Biaxial strain in the (010) plane and the band gap of Li5BrCl4 (Immm)

We search for the biaxial strain in the (010) plane that brings the band gap of Li5BrCl4 (Immm) to 6.72 eV within 0.01 eV, using HSE06@PBE in GPAW. The crystal structures come from an earlier relaxation with PBEsol. The setup permits calculations at -1.2, 0, +1.2 and +2.4 % and at no other settings.

At 0 %, the first run yields 6.86 eV. That lies above the target. One run cannot show which way to move, so the next run goes to +1.2 % and gives 6.79 eV. The linear estimate from the last two runs puts the target near +2.4 %. We run the closest setting, +2.4 %, and get 6.72 eV. That meets the target of 6.72 eV within the tolerance, and the search stops.